The search covers 12 bismuth-doped crystals that contain tin. Target: a change in volume per atom of 1.0 %, tolerance 0.1 %. Each candidate is calculated separately with PBEsol in the unnamed code. Known distances to the site's neighbours of the candidates, from earlier calculations, are as follows.

```
candidate,crystal structure,defect,mean distance to neighbours (Å)
ZnCuAgSnTe4,I-4,"Bi-doped, cell of 32 atoms",2.97
Sn2PbSe2S,P3m1,"Bi-doped, cell of 24 atoms",2.93
Si3SnO8,Immm,"Bi-doped, cell of 48 atoms",2.11
SnPb5Te4S2,Pm,"Bi-doped, cell of 24 atoms",3.06
Sn4TeSe2S5,Cm,"Bi-doped, cell of 24 atoms",2.93
Si3Sn,P2_1/m,"Bi-doped, cell of 32 atoms",2.75
Ge3Sn,P3m1,"Bi-doped, cell of 36 atoms",2.82
AuPdSn8,C222,"Bi-doped, cell of 30 atoms",3.02
SnO2,Cmmm,"Bi-doped, +1% biaxial strain in the (110) plane, cell of 24 atoms",2.18
Sn2SeS3,R-3m,"Bi-doped, cell of 24 atoms",3.09
CaSnO3,R-3,"Bi-doped, cell of 40 atoms",2.24
MnCo2Sn,Heusler,"Bi-doped, cell of 32 atoms",2.59
```

Guide for bismuth-doped crystals that contain tin: a larger distance to the site's neighbours mostly means a smaller change in volume per atom, according to earlier results. Starting with Bi-doped CaSnO3, the calculated change in volume per atom is 1.6 %. The result is above the target, so the next candidate has a larger distance to the site's neighbours: Bi-doped MnCo2Sn, at 2.59 Å. It gives 1.0 %. This is the crystal sought, and the search ends.